## Strain along [110] under uniaxial stress as a control parameter for the transverse strain of BeO (P4_2/mnm)

This section determines which strain along [110] under uniaxial stress brings the transverse strain of BeO (P4_2/mnm) to -0.17 % within 0.04 %, using PET-MAD-S 1.6 in UPET 0.3.1. Calculations are available only at -2, -1, +1 and +2 %.

A first calculation at -2 % yields 0.39 %.

It is known that a crystal that is stretched in one direction usually shrinks across it. Given a result that is too high, the search continued with -1 %, which gave 0.19 %.

A linear estimate from the last two runs places the target near +0.8 %. The closest setting that can be used is +1 %, and it yields -0.18 %.

With this result inside the tolerance, the search is complete.